Controlling the mean nearest-neighbour distance of SnSe2 (CdI2 type) by pressure

For SnSe2 (CdI2 type), we seek the pressure at which the mean nearest-neighbour distance comes to 2.7045 Å within 0.0020 Å, using PET-OMat-S+D3(BJ) calculations in UPET. Calculations are available only at 0, 2, 4, 6 and 8 GPa, so the answer must be chosen from these settings.

The first run, at 2 GPa, gives 2.7275 Å. It is known that pressure usually brings the atoms closer together. The present value is too high, so the search moves to 6 GPa and obtains 2.7035 Å. The result is within the tolerance, which ends the search after two runs. By interpolation, a value of precisely 2.7045 Å is expected near 5.83 GPa.